Matching a wanted density among crystals that contain carbon

Here the aim is to find, among 16 crystals that contain carbon, one with a density of 5.65 g/cm³, within 0.30 g/cm³. The calculations use PBEsol in VASP and cover one candidate at a time.

For each candidate, the known mean atomic mass is listed below.

| candidate | mean atomic mass (u) |
|---|---|
| TiTa2C3 (Immm) | 74.3 |
| ZrNb3CN3 (Pm) | 53.0 |
| CaGeBC (P4/nmm) | 33.9 |
| Zr3TaC4 (Pm-3m) | 62.8 |
| HfTiC2 (P4/mmm) | 62.6 |
| TaSi3SnC3 (P3m1) | 52.5 |
| Hf2SnC (P6_3/mmc) | 121.9 |
| NbVCN (Pm) | 42.5 |
| CO2 (Pccn) | 14.7 |
| Si3Ge3C2 (P3m1) | 40.8 |
| Ta6AlSnC4 (P-6m2) | 106.6 |
| HfMoCN (I-4m2) | 75.1 |
| Ta2Cr2CN3 (C2/m) | 65.0 |
| NbW2C3 (P6_3/mmc) | 82.8 |
| LiInC (half-Heusler) | 44.6 |
| Zr3Ti3C4 (P3m1) | 46.5 |

Earlier work on crystals that contain carbon gives a rule. A higher mean atomic mass mostly means a higher density. The search follows this rule.

1. The first candidate is Ta2Cr2CN3. Its density comes out as 11.55 g/cm³.
2. The result is too high. The next candidate is CO2, with a lower mean atomic mass of 14.7 u. It gives 3.04 g/cm³.
3. A straight line through the last two results puts the target at a mean atomic mass of about 30.1 u. Of the candidates left, CaGeBC comes nearest, at 33.9 u. It gives 3.79 g/cm³.
4. The value is too low. So the search moves to a higher mean atomic mass. The next candidate is Zr3Ti3C4 (46.5 u), which gives 5.60 g/cm³.

So this crystal meets the target of 5.65 g/cm³. The search stops.